We ask at which pressure the lattice parameter c of Li8HfO6 (R-3) reaches 15.222 Å, within 0.020 Å. PBEsol calculations in Quantum ESPRESSO 7.5 answer this. Calculations are available only at 0, 3, 6, 9 and 12 GPa.

We start at 0 GPa. This gives 15.351 Å.

The value so far is too high. Since pressure usually shortens the lattice parameters, the next run uses 3 GPa. It gives 15.218 Å.

It matches the target of 15.222 Å within the tolerance. No further runs are needed.